Searching crystals that contain nickel for a given maximum zone-centre phonon frequency without LO shift

Using SevenNet-0 in SevenNet, we calculate the maximum zone-centre phonon frequency without LO shift of 16 crystals that contain nickel one after the other until one reaches 322.28 cm⁻¹ within 10.00 cm⁻¹. Before any calculation, we have the mean atomic mass of every candidate, as follows.

| candidate | structure | mean atomic mass (u) |
|---|---|---|
| BeNiO2 | P3m1 | 24.9 |
| Fe2Ni2PdPt3 | Cmmm | 115.1 |
| Mn2ZnAl4Ni | Pmmm | 42.7 |
| LaNi2SiGe | I4mm | 71.4 |
| FeNi | CsCl type | 57.3 |
| MgCd2NiO4 | P3m1 | 46.5 |
| AlNi | CsCl type | 42.8 |
| NiPtSi | half-Heusler | 94.0 |
| In2Ni3Pd | I4mm | 85.4 |
| Co6Ni5Ru3 | P3m1 | 67.9 |
| Al3CoNiRu | P4mm | 49.9 |
| InNi2Sb | P-6m2 | 88.5 |
| MnCoNi5Au | Pmmm | 75.5 |
| FeNi2MoP2 | Amm2 | 55.2 |
| AlNi | R-3m | 42.8 |
| NiCu7Ag2Pt2 | Pmmm | 92.5 |

The choice of the next candidate follows a trend seen in earlier results for crystals that contain nickel: a higher mean atomic mass mostly comes with a lower maximum zone-centre phonon frequency without LO shift.

We begin with MgCd2NiO4, which gives 501.50 cm⁻¹. The value lies above the target. We therefore choose MnCoNi5Au, with a higher mean atomic mass of 75.5 u, and obtain 247.23 cm⁻¹. A straight line through the last two results puts the target at a mean atomic mass of about 66.9 u. Among the remaining candidates, Co6Ni5Ru3 comes nearest (67.9 u), and it gives 315.75 cm⁻¹. The crystal therefore satisfies the condition, and the search stops here.